# Strain normal to the plane of Al4SnO8 (C2/m) as a function of biaxial strain in the (001) plane

We look for the biaxial strain in the (001) plane that brings the strain normal to the plane of Al4SnO8 (C2/m) to 1.0 % (tolerance 0.1 %), calculating with PBEsol in the unnamed plane-wave code. Runs are restricted to -1.5, -0.75, +0.75 and +1.5 %, and no other settings can be requested.

The search begins at +0.75 %, with a result of -0.5 %. The current result is too low, and a crystal that is stretched in a plane usually gets thinner across it. The search therefore moves to -0.75 % and obtains 0.5 %.

A straight line through the last two runs reaches the target at about -1.50 %. The nearest available setting is -1.5 %, which gives 1.0 %. This is within the tolerance, so the search ends.